We look for the pressure at which WMoN (R3m) has a change in volume per atom of -1.60 %. A deviation of up to 0.06 % is accepted. The calculations use PBEsol in GPAW 26.7.0. Runs can be carried out at 1.5, 3, 4.5 and 6 GPa and at no other settings.

We begin with a run at 3 GPa. This gives -0.84 %. The first value lies above the target. One run cannot tell which way to move. A second run at 6 GPa gives -1.63 %. That meets the target of -1.60 %. No further runs are needed.